## Which of the crystals of space group R3m has the minimum direct gap we want

Here the search runs over 8 crystals of space group R3m: the aim is a minimum direct gap of 0.9 eV, within 0.1 eV, and each candidate is calculated on its own with PBE in VASP.

Previous calculations supply the formation energy of all the candidates, gathered in the table below.

```
candidate,formation energy (eV/atom)
MgZn6Se7,-0.780
NaYTeSe,-1.517
YTlSeS,-1.451
VAu3Se3S,-0.275
Ge3SnSe3S,-0.259
TiInCN,-0.056
Cd2Pb3SeS4,-0.514
Zn3Cd4Te6Se,-0.466
```

For crystals of space group R3m, past results indicate that the formation energy and the minimum direct gap tend to move in opposite directions. A higher formation energy therefore points to a smaller minimum direct gap, which informs the next choice.

The first candidate is VAu3Se3S, with a minimum direct gap of 0.7 eV. To bring the value up, the next choice has a lower formation energy: Zn3Cd4Te6Se, at -0.466 eV/atom, giving 0.5 eV. The result for Zn3Cd4Te6Se is further from the target than before, against the rule of thumb, which means the formation energy does not tell the whole story. The search goes on regardless. Since the value is below the target, a crystal with a lower formation energy comes next. MgZn6Se7, whose formation energy is -0.780 eV/atom, yields 1.2 eV. A straight line through the last two points suggests a formation energy near -0.645 eV/atom. Of those left, Cd2Pb3SeS4 (-0.514 eV/atom) comes closest, and yields 0.9 eV. With 0.9 eV, Cd2Pb3SeS4 hits the target of 0.9 eV, after four runs in total.